Finding the biaxial strain in the (110) plane that gives SiGe7 (P-43m) a chosen maximum zone-centre phonon frequency without LO shift

The aim is to find the biaxial strain in the (110) plane that gives SiGe7 (P-43m) a maximum zone-centre phonon frequency without LO shift of 399 cm⁻¹, to within 2 cm⁻¹. Runs with r2SCAN in GPAW 26.7.0 settle the question. Runs are available only at the following settings: -2, -1, 0, +1 and +2 %.

The first run, at +1 %, gives 384 cm⁻¹. The result falls short of the target. A second run at −1 % is needed to see which way to go, and it gives 399 cm⁻¹. That falls within the tolerance, which completes the search in two runs.